The aim of this search is to find the pressure at which the volume per atom of B2SbAs (P-4m2) reaches 15.50 Å³, within 0.07 Å³. Each run is a PBEsol calculation in SIESTA 5.4.2. Runs are available only at the following settings: 0, 4, 8 and 12 GPa.

The starting point is 12 GPa, and the result there is 14.68 Å³. Because pressure lowers the volume per atom, and the value so far is too low, the workflow moves to 8 GPa. This run gives 15.07 Å³.

The last two results define a straight line that reaches the target at about 3.6 GPa. Since the closest setting available is 4 GPa, the next run uses it and gives 15.50 Å³. That is close enough to the target of 15.50 Å³, and the search stops after three runs.

Here is the complete set of runs from this workflow, arranged by the order of execution.

\begin{tabular}{lr}
\hline
pressure (GPa) & volume per atom (Å³) \\
\hline
12 & 14.68 \\
8 & 15.07 \\
4 & 15.50 \\
\hline
\end{tabular}